Which of the 12 crystals of space group R3m that contain carbon reaches a bulk modulus of 164.1 GPa, within 7.0 GPa, follows from calculations with SevenNet-0 in SevenNet 0.13.0, run for one candidate at a time. For each candidate, the formation energy is already known from earlier calculations:

```
candidate,formation energy (eV/atom)
ZrHfAl4C5,-0.440
Sc2Al2GeC2,-0.123
Si8Ge5C,0.165
TiMoCN,-0.819
HfTaC,-0.682
HfTiC,-0.675
Hf5AlSiC3,-0.845
ZrMoCN,-0.778
Si6GeSnC6,0.098
Si3SnC4,0.890
HfTa2Nb2C5,-0.687
TaNbC,-0.573
```

Among crystals of space group R3m that contain carbon, a higher formation energy mostly goes with a lower bulk modulus, according to earlier results. The search uses this to choose candidates.

Starting with TaNbC, the search obtains 235.2 GPa. The value is too high, so Sc2Al2GeC2, with a higher formation energy of -0.123 eV/atom, comes next and gives 104.9 GPa. A straight line through the last two results reaches the target at a formation energy near -0.327 eV/atom. Nearest among those left is ZrHfAl4C5 (-0.440 eV/atom), with a result of 169.9 GPa. The crystal therefore fits the target, which ends the search.